Search over 13 films that contain gallium for an ionisation energy of 5.651 eV, within 0.090 eV. Method: PBEsol. Program: VASP 6.6.1. One candidate per run.

Earlier calculations give the band gap of each candidate:

| candidate | crystal structure | film | band gap (eV) |
|---|---|---|---|
| GaIn2Sb3(100) | I-4m2 | 4.5 Å | 0.724 |
| Ga2SbP(11-20) | P3m1 | 8.1 Å | 1.018 |
| NbGaO4(001) | P2/c | 4.9 Å | 2.592 |
| AlGa3As2P2(010) | Cm | 5.9 Å | 0.245 |
| GaN(10-10) | wurtzite | 5.5 Å | 1.911 |
| Ga3InN4(010) | Cm | 6.5 Å | 1.248 |
| AlGa2As3(010) | Cm | 12.1 Å | 0.858 |
| AlGaO3(11-20) | R3m | 7.7 Å | 2.136 |
| Ga2In2AsPN2(11-20) | – | 7 Å, P at the surface | 0.164 |
| Al2Ga2In2Sb3As3(10-10) | – | 7 Å, Sb at the surface | 0.145 |
| GaCuSeS(010) | Cc | 15.4 Å | 0.915 |
| AlGaIn3P5(010) | Cm | 6.0 Å | 0.532 |
| GaCuO2(11-20) | P6_3/mmc | 5.9 Å | 0.811 |

Trend for films that contain gallium: larger band gap, mostly higher ionisation energy. Used to guide the search. Run 1 is AlGaO3(11-20). Its ionisation energy comes out as 6.785 eV. That is too high. So the next candidate has a smaller band gap: Ga2SbP(11-20), with 1.018 eV. It gives 4.969 eV. By a straight line through the two latest results, the target lies near a band gap of 1.438 eV. Ga3InN4(010) is closest among the rest, at 1.248 eV, and gives 5.689 eV. This is the one that was looked for, with the target of 5.651 eV met.